## Finding the strain along [100] under uniaxial stress at which SrZn2N2 (P2/m) reaches a target volume per atom

For SrZn2N2 (P2/m), which strain along [100] under uniaxial stress brings the volume per atom to 14.943 Å³? We accept a result within 0.010 Å³. Calculations are done with PET-MAD-S 1.6, using UPET. Runs are possible only at -1.6, -0.8, 0, +0.8 and +1.6 %.

At 0 %, the first run gives 14.817 Å³. We try +1.6 % next, because the value is too low and stretching a crystal usually gives it more volume. The run gives 14.938 Å³. This is within the tolerance. The search ends after two runs.